# Setting the mean nearest-neighbour distance of VMoS4 (single layer) by varying the share of V replaced by Nb

The mean nearest-neighbour distance of VMoS4 (single layer) depends on the share of V replaced by Nb. Runs with PET-OMAD-S in UPET 0.3.1 are used to find where it comes to 2.3798 Å, within 0.0040 Å. Runs can only be done at 0, 33.3, 66.7 and 100 %. Nothing in between is available.

At 33.3 %, the first calculation yields 2.3566 Å. With the value too low and no trend from one run, the next calculation at 66.7 % gives 2.3796 Å. This meets the tolerance, which ends the search after two runs.